Question: which of 12 crystals that contain oxygen reaches a longitudinal speed of sound of 6.66 km/s, within 0.10 km/s? I answer it one calculation at a time, with MACE-MPA-0 in MACE. The mean atomic mass of each candidate is already known:

```
candidate	structure	mean atomic mass (u)
YInSi2O7	C2	33.81
TaAlO4	Cmmm	45.32
V2SiSnO8	Imm2	31.39
ScAl2BiO6	P-3m1	40.39
KScHf2O6	C2/m	53.70
Hf4O	Pm-3m	145.99
AlInO3	C2/m	37.96
LuAlGa2O6	R3	43.74
ZrGeO4	Pc	37.98
Ca2AlSbO6	Fm-3m	32.49
LaSc2AlO6	R3	35.18
Ge2PNO	Cc	41.25
```

Previous results for crystals that contain oxygen link mean atomic mass and longitudinal speed of sound. Those with a higher mean atomic mass mostly have a lower longitudinal speed of sound, and I choose on that basis. YInSi2O7 comes first. It gives 7.02 km/s. The result is above the target, so the next pick has a higher mean atomic mass. That is LuAlGa2O6, with 43.74 u, and it gives 6.33 km/s. The last two results, joined by a straight line, point to a mean atomic mass of about 38.99 u. I pick ZrGeO4, at 37.98 u, and get 6.78 km/s. Too high. Moving to a higher mean atomic mass, the next choice is Ge2PNO (41.25 u), which yields 4.79 km/s. Below target. The next choice is ScAl2BiO6, with a lower mean atomic mass of 40.39 u, giving 6.74 km/s. So this is the one, and I stop here.